## Search over the strain along [0001] under uniaxial stress for a specified uniaxial stress in K2CO3 (P6_3/mmc)

For K2CO3 (P6_3/mmc), we look for the strain along [0001] under uniaxial stress giving a uniaxial stress of 0.50 GPa, accepting results within 0.05 GPa. The calculations use PBE in SIESTA 5.4.2. The workflow supports runs at the following settings only: -3, -1.5, +1.5 and +3 %.

The search begins with a run at -3 %. The result is -0.56 GPa.

At this point the result is too low. It is known that more stretching needs more tensile stress, so the search moves to +1.5 %, obtaining 0.24 GPa.

Drawing a straight line through the two most recent points suggests about +3.0 %. The closest setting that can be used is +3 %, yielding 0.48 GPa.

This lies within the tolerance, so the search ends.